We search 12 crystals of space group Pnma for a minimum direct gap of 4.976 eV, allowing a deviation of 0.200 eV. The calculations, one candidate at a time, use HSE06 in Quantum ESPRESSO 7.5. The crystal structures used here had been relaxed beforehand with r2SCAN. For each candidate we already know the mean atomic mass, as listed below.

| candidate | mean atomic mass (u) |
|---|---|
| Li3PO4 | 14 |
| TaCuS3 | 68 |
| Ba2CdO3 | 73 |
| Li3NbO4 | 22 |
| Li3VO4 | 17 |
| SrH2 | 30 |
| K2ZrO3 | 36 |
| Ba2CdS3 | 81 |
| CaCo2O4 | 32 |
| BaH2 | 46 |
| CaF2 | 26 |
| CaH2 | 14 |

We can guide the search with a trend seen in earlier results for crystals of space group Pnma: where the mean atomic mass is higher, the minimum direct gap is mostly smaller.

The calculation for Ba2CdO3, our first candidate, yields 3.458 eV. That falls short of the target, so we move to TaCuS3, which has a lower mean atomic mass of 68 u. The calculation gives 1.088 eV. The rule of thumb fails for TaCuS3, whose result lies further from the target than before. The mean atomic mass alone does not settle the matter, and we carry on. Because the value is below the target, we look for a lower mean atomic mass and take SrH2 (30 u). Its result is 4.920 eV. This matches the target of 4.976 eV, so the search stops after three runs.